We searched for the thickness of a film with (001) faces that gave MnAu2 (I4/mmm) a net spin moment per atom of 1.47 μB, within 0.01 μB. The calculations used PBE in FLEUR MaX-R8.1. The geometries came from an earlier relaxation with PBEsol. The answer had to come from runs at 4.3, 8.7, 13 and 17.4 Å. Those were the only settings allowed.

First we tried 13 Å. That gave 1.39 μB.

This was too low. With one run only, the direction was unknown. A run at 8.7 Å gave 1.47 μB.

That fell within the tolerance. No further run was needed.